We look for the biaxial strain in the (0001) plane that brings the volume per atom of Ge3N4 (P6_3/m) to 12.913 Å³, with a tolerance of 0.030 Å³. Each run uses PET-OMat-S in UPET 0.3.1. For this task, you pick your runs from -1, 0, +1 and +2 % and from nothing else.

You start at 0 % and obtain 12.703 Å³. So far the result is too low. We know that stretching a crystal usually gives it more volume. This tells us which side to search, and the next run uses +1 %, which gives 12.909 Å³. With 12.909 Å³ at +1 %, the target is met, and the search ends after two runs.